# Finding a target shear modulus among crystals of space group P2/m

Among 12 crystals of space group P2/m, one is sought whose shear modulus lies within 5.0 GPa of 133.8 GPa. Candidates are calculated one after the other, using PET-OMat-S in UPET.

For each candidate, the mean nearest-neighbour distance is known from earlier calculations. The values follow.

| candidate | mean nearest-neighbour distance (Å) |
|---|---|
| HfTi2CrN4 | 2.14 |
| BaCaMg4Sb4 | 2.98 |
| ZrNb2MoN4 | 2.23 |
| Gd2Fe3Ru3Si4 | 2.49 |
| TiTaRu2 | 2.66 |
| WMo3N4 | 2.18 |
| CoPt2RuSi8 | 2.38 |
| HfTiNbRuN4 | 2.18 |
| TiTa2VSi4 | 2.50 |
| WMoTeO9 | 1.92 |
| HfTi2NbN4 | 2.16 |
| HfNi2MoSi8 | 2.38 |

Earlier results for crystals of space group P2/m show that a larger mean nearest-neighbour distance mostly goes with a lower shear modulus. This guides the choice of candidates.

The first run is for TiTa2VSi4. Its shear modulus is 45.8 GPa. The result is below the target. The next candidate should have a smaller mean nearest-neighbour distance. HfTi2NbN4, at 2.16 Å, gives 135.9 GPa. That is close enough to 133.8 GPa. This crystal is the one looked for.